**Finding a crystal with a given band gap among crystals of two elements**

Using PBE+D3 in ABINIT 10.8.3, we look through 13 crystals of two elements one by one for a band gap of 5.95 eV, within 0.20 eV. The geometries used here come from an earlier relaxation with PBEsol. We already have the mean atomic mass for all the candidates. It is given in the table below.

| candidate | structure | mean atomic mass (u) |
|---|---|---|
| SnO2 | P3_221 | 50.24 |
| SiO2 | P3_221 | 20.03 |
| AlN | zinc blende | 20.49 |
| MgO | rock salt | 20.15 |
| Sn3N4 | I-43d | 58.88 |
| Ba3Ge2 | P4_32_12 | 111.45 |
| AlP | zinc blende | 28.98 |
| SiO2 | Ima2 | 20.03 |
| InP | zinc blende | 72.90 |
| RbBr | rock salt | 82.69 |
| CO2 | Ima2 | 14.67 |
| GeO2 | P3_221 | 34.88 |
| Te2Se7 | P1 | 89.78 |

For crystals of two elements, previous results suggest that the band gap is usually smaller when the mean atomic mass is higher. This steers the search. For MgO, the first candidate, the calculated band gap is 4.78 eV. Too low, then, so we look for a lower mean atomic mass and pick SiO2 (P3_221) (20.03 u). The result is 5.85 eV. That makes this the crystal we were after, and the search is complete.